For Ni3Sn2S2 (R-3m), the strain along [0001] under uniaxial stress giving a uniaxial stress of -3.935 GPa within 0.400 GPa is located with PBEsol calculations in the unnamed plane-wave code. Calculations are available only at -2.4, -1.2, +1.2 and +2.4 %.

The first run, at +1.2 %, gives 1.664 GPa. -1.2 % is chosen next because the value is too high and more stretching needs more tensile stress. It gives -1.875 GPa. From a straight line through the last two results, the target lies at about -2.6 %. We run at -2.4 %, the nearest setting available, and obtain -3.929 GPa. This is within tolerance of the target, and the search ends.